To find the strain along the line at right angles to a shortest lattice vector under uniaxial stress that gives PtSe2 (single layer) a band gap of 1.322 eV (within 0.010 eV), I ran FLEUR MaX-R8.1 with WC at several settings. All crystal structures come from an earlier relaxation with PBEsol. We can only run it at 0, +1, +2 and +4 %.

I started at 0 %. That gave 1.402 eV. The first run used a setting at one end of the range, and its value was too high. So only settings on one side are left. Next I tried +1 %. It gives 1.366 eV. A straight line through the two latest results hits the target near +2.2 %. The nearest setting is +2 %, and there the result was 1.317 eV. This lies within the tolerance of the target. The search took three runs.